Target: strain normal to the plane of Ba2TiSnO6 (P4/mmm) equal to -1.4 %, tolerance 0.1 %. Variable: biaxial strain in the (001) plane. Method: rigid-ion Morse. Program: LAMMPS. Runs are available only at the following settings: -1.6, -0.8, +0.8 and +1.6 %.

The first run is made at -1.6 % and gives 1.5 %. As a crystal that is stretched in a plane usually gets thinner across it, a value that is too high indicates on which side to continue. The next run uses -0.8 % and yields 0.7 %. A straight line through the two most recent results crosses the target at approximately +1.30 %. Calculated at +1.6 %: -1.4 %. The tolerance is met. No further runs are made.